The task is to find the biaxial strain in the (001) plane at which the strain normal to the plane of In3Se2S (Cm) reaches -0.941 %, within 0.200 %. This is determined by calculations with SevenNet-0+D3(BJ) in SevenNet. Runs are limited to -3, -1.5, +1.5 and +3 %.

Run 1 at -3 % gives 1.998 %. The last value is too high. Because a crystal that is stretched in a plane usually gets thinner across it, the search moves to -1.5 %. The result there is 0.952 %.

A linear estimate from the last two points puts the target near +1.2 %. The run at +1.5 %, the closest available setting, gives -0.913 %. Result: +1.5 %, with -0.913 %. The target of -0.941 % is met after three runs.

All runs are summarised below in the order of execution.

\begin{tabular}{lr}
\hline
strain (\%) & normal strain (\%) \\
\hline
-3 & 1.998 \\
-1.5 & 0.952 \\
1.5 & -0.913 \\
\hline
\end{tabular}